The aim here is to find the pressure that gives Ga2TeSe (R3m) a maximum zone-centre phonon frequency without LO shift of 298.47 cm⁻¹, within 0.70 cm⁻¹. I ran the calculations with PBE+D3(BJ) in VASP 6.6.1. Runs can be done at 0, 1, 2 and 3 GPa and at no other setting.

The search began at 1 GPa, with a result of 292.99 cm⁻¹. The result lies below the target, but one run says nothing about the direction, so I added a run at 3 GPa. That gave 302.19 cm⁻¹. Drawing a straight line through the last two results, I expected the target near 2.2 GPa. The closest setting I could use was 2 GPa, which gave 298.23 cm⁻¹. Since this lies within the tolerance, no further runs were needed. The search took three runs in total.